I wanted to find the biaxial strain in the (001) plane at which LuScBr2O2 (P4mm) has a volume per atom of 18.21 Å³ (tolerance 0.04 Å³), so I ran SevenNet 0.13.0 with SevenNet-l3i5+D3(BJ) at several settings. The settings available to me are -3.6, -2.4, -1.2 and 0 %, and nothing in between.

I began with 0 %, which gave 18.72 Å³. The value so far was too high. Since stretching a crystal usually gives it more volume, I knew which side to go to, and the next run at -2.4 % gave 18.20 Å³. Close enough to the target, so I stopped here. Exactly 18.21 Å³ should be reached near -2.35 %, interpolating between the results.